Sought is the biaxial strain in the (0001) plane at which CoNiPt2 (P3m1) has a Fermi velocity of 3.307 ×10⁵ m/s, within 0.020 ×10⁵ m/s. Calculations with LDA in GPAW are used. Prior to these calculations, the structures had been relaxed with PBEsol. The settings available for runs are limited to -3, -1.5, 0, +1.5 and +3 %.

The calculation at 0 % yields 3.139 ×10⁵ m/s.

This is too low, and the direction is not yet known, so a second run is made at -3 %. It gives 3.320 ×10⁵ m/s.

Since the target is reached within the tolerance, the search is complete.